For LiO (P6_3/mmc), we look for the pressure at which the density equals 2.426 g/cm³ within a tolerance of 0.008 g/cm³. The answer is found by running PBE calculations in VASP at several settings. Runs can be carried out at 0, 1.5, 3, 4.5 and 6 GPa and at no other settings.

At 0 GPa, the starting point, the calculation yields 2.300 g/cm³. The result up to here was too low. Given that pressure raises the density, the appropriate next setting was 1.5 GPa, and it gave 2.345 g/cm³. A linear estimate from the last two runs places the target near 4.2 GPa, so the next run is made at the nearest available setting, 4.5 GPa. It yields 2.428 g/cm³. The result falls within the tolerance around the target 2.426 g/cm³, which ended the search after three runs.